At which share of Br replaced by Cl does the electronic permittivity of CsSnBr3 (Pnma) reach 3.804, within 0.020? We answer this with r2SCAN calculations in the unnamed code. The calculations cover only the settings 0, 16.7, 58.3, 91.7 and 100 %.

At 91.7 %, the starting point, the calculation yields 3.436. The result lies below the target. Since a single run does not show the direction, we try 16.7 % next and obtain 3.720. We continue in the same direction, since the last step does not go far enough, and run at 0 %. This gives 3.809. This meets the target 3.804 within the tolerance and ends the search after three runs.